At which biaxial strain in the (100) plane does LiNbZnO4 (P4_122) attain an in-plane stress of 2.219 GPa (tolerance 0.200 GPa)? This is addressed with PBEsol calculations performed in VASP. Calculations are available only at the following settings: -1, -0.5, +0.5 and +1 %.

Starting at +0.5 %, the calculation returns 1.046 GPa. The current value is too low. Since more stretching needs more tensile stress, the next run uses +1 % and gives 2.108 GPa. This meets the target of 2.219 GPa within tolerance, and the search stops.